Target: a substitution energy of 2.4 eV, give or take 0.1 eV. Candidates: 10 point defects in crystals that contain cobalt. Method: r2SCAN in the unnamed plane-wave code, one crystal per run. For every candidate, the change in volume per atom is available from earlier calculations. They are listed below.

| candidate | crystal structure | defect | change in volume (%) |
|---|---|---|---|
| Zr3Co2Ni2Si5 | Pmm2 | Ru-doped, cell of 24 atoms | 1.579 |
| La2FeCoSi2 | P-4m2 | Ge-doped, cell of 24 atoms | 0.244 |
| HfCoNiSi2 | C2/m | Ge-doped, cell of 30 atoms | 0.673 |
| CoSi | P2_13 | W-doped, cell of 32 atoms | 3.227 |
| TiAlCo2 | Heusler | Si-doped, cell of 32 atoms | -0.527 |
| Al3Co | P4/mmm | Au-doped, cell of 32 atoms | 1.911 |
| CoPtO2 | R-3m | Ga-doped, cell of 28 atoms | -0.153 |
| Co4NiSi10 | R-3m | Ge-doped, cell of 45 atoms | 0.505 |
| Co3NiSi8 | I4/mmm | Cu-doped, cell of 48 atoms | 0.429 |
| TaAlCo2 | Heusler | Ni-doped, cell of 32 atoms | 0.316 |

The choice is guided by earlier results for point defects in crystals that contain cobalt, in which a larger change in volume per atom mostly meant a higher substitution energy. We start with Ga-doped CoPtO2, which gives -1.4 eV. The result is below the target, so we move to a larger change in volume per atom. Au-doped Al3Co has 1.911 % and gives 0.9 eV. Too low. So next a crystal with a larger change in volume per atom: W-doped CoSi, whose change in volume per atom is 3.227 %. It gives 2.4 eV. This crystal meets the condition, and the search ends here.